A target longitudinal speed of sound among crystals of space group Fm-3m

Among 10 crystals of space group Fm-3m, a crystal with a longitudinal speed of sound of 6.495 km/s within 0.070 km/s is sought. The longitudinal speed of sound is calculated for one candidate at a time, with PBE in VASP. The table below lists the volume per atom of each candidate, taken from earlier calculations.

| candidate | volume per atom (Å³) |
|---|---|
| K2TaBiO6 | 14.0 |
| AlMo3 | 15.5 |
| RbKZn2F6 | 14.4 |
| Ca2FeH6 | 9.6 |
| Ba2YbSbO6 | 15.1 |
| Ba2LaSbO6 | 16.7 |
| Cs2GaAgF6 | 18.1 |
| Li6MnCl8 | 18.5 |
| Ba2TiSnO6 | 13.9 |
| Ba2HfTiO6 | 13.8 |

Among crystals of space group Fm-3m, a larger volume per atom has mostly gone with a lower longitudinal speed of sound in earlier results. The choice of candidate is guided by this.

The first candidate is K2TaBiO6, with a calculated longitudinal speed of sound of 6.238 km/s. A smaller volume per atom is sought because the last value is too low. The candidate Ba2HfTiO6 (13.8 Å³) is taken and gives 6.430 km/s. This result is close enough to 6.495 km/s, and the crystal is taken as the one sought. In total, two runs were made.